Which of 13 crystals of space group Cm that contain carbon has a Young's modulus of 87 GPa, within 10 GPa? The Young's modulus is calculated one candidate at a time with PET-OMat-S in UPET.

The formation energy of each candidate is known from earlier calculations:

<table>
<tr><th>candidate</th><th>formation energy (eV/atom)</th></tr>
<tr><td>Si4Ge3SnC2</td><td>0.274</td></tr>
<tr><td>Ta2W4CN5</td><td>-0.515</td></tr>
<tr><td>SiGe8SnC2</td><td>0.341</td></tr>
<tr><td>Ge7C</td><td>0.274</td></tr>
<tr><td>Ti2InCN2</td><td>-0.633</td></tr>
<tr><td>Sn5C3</td><td>0.892</td></tr>
<tr><td>Hf5PCN3</td><td>-1.386</td></tr>
<tr><td>Si6GeSn2C3</td><td>0.353</td></tr>
<tr><td>Si8GeSnC2</td><td>0.314</td></tr>
<tr><td>Si7Ge8C</td><td>0.129</td></tr>
<tr><td>Si4SnC</td><td>0.422</td></tr>
<tr><td>Ta2W4C3N3</td><td>-0.503</td></tr>
<tr><td>Zr2Hf4CN5</td><td>-1.704</td></tr>
</table>

The choice is guided by earlier results for crystals of space group Cm that contain carbon. In these, the Young's modulus is mostly lower where the formation energy is higher. A first calculation on Ta2W4CN5 gives 476 GPa. To bring the value down, a crystal with a higher formation energy is chosen. This is Sn5C3 (0.892 eV/atom), which gives 86 GPa. This meets the target of 87 GPa. The search ends here.